# Minimum direct gap across crystals that contain sulfur: a search for a target value

The target is a minimum direct gap of 1.41 eV, with a tolerance of 0.06 eV. We compute candidates from 10 crystals that contain sulfur one after the other, using r2SCAN in GPAW 26.7.0. The following table gives the formation energy of the candidates, as obtained in earlier calculations.

| candidate | structure | formation energy (eV/atom) |
|---|---|---|
| CdS | zinc blende | -0.82 |
| Pb4SeS3 | C2/m | -0.68 |
| IrHS2 | R3m | -0.39 |
| MgCd5Se3S3 | P3m1 | -0.91 |
| Mg3Zn3SeS5 | P3m1 | -1.30 |
| Na2SrGeS4 | I-42m | -1.36 |
| Pb2TeS | Cm | -0.57 |
| BaPdS2 | Imma | -1.23 |
| Li2YScS4 | C2/m | -2.10 |
| Zn3SO2 | Cmc2_1 | -1.38 |

Among crystals that contain sulfur, a higher formation energy has mostly gone together with a smaller minimum direct gap in earlier results, and the search makes use of this.

1. We start with Mg3Zn3SeS5. The calculation gives 2.40 eV.
2. Since the result is too high, we go to a higher formation energy: Pb4SeS3, at -0.68 eV/atom, gives 0.65 eV.
3. A straight line through the last two results puts the target at a formation energy of about -0.95 eV/atom. Among the remaining candidates MgCd5Se3S3 comes nearest (-0.91 eV/atom), and it gives 1.37 eV.

This crystal matches the target of 1.41 eV, and the search stops after three runs.